Among 11 films that contain tantalum, one with a density of states near the Fermi level of 0.863 states/eV per atom is wanted. Results within 0.030 states/eV per atom count as a match. The density of states near the Fermi level comes from PBEsol calculations in VASP, done for one candidate after another.

For each candidate, the mean nearest-neighbour distance is already known from earlier work. The table shows these values.

<table>
<tr><th>candidate</th><th>crystal structure</th><th>film</th><th>mean nearest-neighbour distance (Å)</th></tr>
<tr><td>Ti2TaMo3(010)</td><td>Cmmm</td><td>6.9 Å</td><td>2.674</td></tr>
<tr><td>HfTa2C3(010)</td><td>Immm</td><td>9.0 Å</td><td>2.160</td></tr>
<tr><td>TiTaAl2(110)</td><td>Pmmm</td><td>6.9 Å</td><td>2.735</td></tr>
<tr><td>Ta2WCN2(010)</td><td>Amm2</td><td>7.3 Å</td><td>2.128</td></tr>
<tr><td>TaWSi(010)</td><td>Ima2</td><td>9.0 Å</td><td>2.534</td></tr>
<tr><td>TaWMo(100)</td><td>Fmm2</td><td>7.9 Å</td><td>2.606</td></tr>
<tr><td>Ta2Nb7(111)</td><td>–</td><td>8 Å, Ta at the surface</td><td>2.677</td></tr>
<tr><td>TaMoC2(11-20)</td><td>P-6m2</td><td>8.9 Å</td><td>2.110</td></tr>
<tr><td>Ta2Co(101)</td><td>I4/mcm</td><td>5.7 Å</td><td>2.492</td></tr>
<tr><td>TaW3(110)</td><td>Fm-3m</td><td>9.0 Å</td><td>2.685</td></tr>
<tr><td>Ta2W(100)</td><td>Fmmm</td><td>4.8 Å</td><td>2.627</td></tr>
</table>

We use a trend to guide the search. For films that contain tantalum, earlier results link a larger mean nearest-neighbour distance to a higher density of states near the Fermi level in most cases.

For the first run, I chose TiTaAl2(110). Its calculated density of states near the Fermi level is 1.053 states/eV per atom. The last result is above the target. So I looked for a smaller mean nearest-neighbour distance. TaWMo(100) has a mean nearest-neighbour distance of 2.606 Å and gives 0.981 states/eV per atom. The value lies above the target. A crystal with a smaller mean nearest-neighbour distance is therefore next. This is TaWSi(010), at 2.534 Å. The result is 0.882 states/eV per atom. The target of 0.863 states/eV per atom is met within the tolerance. The search over crystals took three runs.